# Crystals of space group P-4m2 screened by net spin moment per atom

Target: a net spin moment per atom of 1.901 μB within 0.030 μB. Candidates: 9 crystals of space group P-4m2. Calculations: LDA, FLEUR, one at a time. Structural relaxation was done separately, with PBE. Earlier calculations give the following values of density of states near the Fermi level for the candidates.

```
candidate   DOS within 0.2 eV of the Fermi level (states/eV per atom)
MnFeNi3Pd3                                                       0.79
Fe2Ni3Au3                                                        1.33
Fe3Ni3Pt2                                                        1.08
Fe2Co3Ni3                                                        0.84
TiNbO4                                                           0.75
Fe3Pd3Pt2                                                        1.00
Fe2Ni3Pt3                                                        0.98
Mn3Fe3Pt2                                                        1.87
Fe3Co3Pt2                                                        1.10
```

In earlier results for crystals of space group P-4m2, the net spin moment per atom is mostly larger where the density of states near the Fermi level is higher. This is used to select among the candidates.

First candidate: Fe3Co3Pt2, with a net spin moment per atom of 1.664 μB.

Below the target, so the choice moves to a higher density of states near the Fermi level. Fe2Ni3Au3 (1.33 states/eV per atom) gives 0.992 μB.

With Fe2Ni3Au3, the result moved away from the target. The rule of thumb fails here, so density of states near the Fermi level is not the only factor. The search continues. Since the last result is too low, the next candidate has a higher density of states near the Fermi level: Mn3Fe3Pt2, at 1.87 states/eV per atom, giving 1.910 μB.

The target is 1.901 μB, and this crystal meets it. Total: three runs.